For SnPbF4 (C222_1), the biaxial strain in the (010) plane giving a strain normal to the plane of -0.182 %, with a tolerance of 0.040 %, was searched for. The calculations were carried out at the r2SCAN level using VASP 6.6.1. Only the settings -2, -1, +1 and +2 % can be used for the runs.

Initially, -2 % was used, and 0.460 % was obtained. So far the result is too high. It is known that a crystal that is stretched in a plane usually gets thinner across it. Accordingly, +1 % is chosen as the next setting, and -0.157 % is obtained. The target of -0.182 % is thus met within the tolerance, and the search is ended after two runs.